The aim was to find, among 12 crystals of space group I-4m2, one whose minimum direct gap is 2.26 eV to within 0.20 eV, calculating candidates one after another with PBEsol in the unnamed code.

Earlier calculations give the formation energy of each candidate, listed below.

| candidate | formation energy (eV/atom) |
|---|---|
| Mg5Te4S | −0.920 |
| Al5As2P3 | −0.516 |
| Al2CuAsSe2 | −0.534 |
| Al2CuAsS2 | −0.669 |
| Al2CuAsTe2 | −0.327 |
| NbGaO4 | −2.327 |
| LaTaO4 | −3.155 |
| Ga3In2N5 | −0.301 |
| Cd5TeSe4 | −0.522 |
| Hf2SiGeO8 | −2.936 |
| Hf2TiSiO8 | −3.236 |
| ZrHfSi2O8 | −3.236 |

For crystals of space group I-4m2, earlier results show a smaller minimum direct gap mostly where the formation energy is higher, so this trend guides the search. The first candidate is Hf2SiGeO8, whose minimum direct gap comes out as 4.80 eV. The value is above the target, and the next candidate therefore has a higher formation energy. For Mg5Te4S, with −0.920 eV/atom, the result is 2.14 eV. This lies within the tolerance around the target of 2.26 eV, so this crystal is the one sought, found after two runs.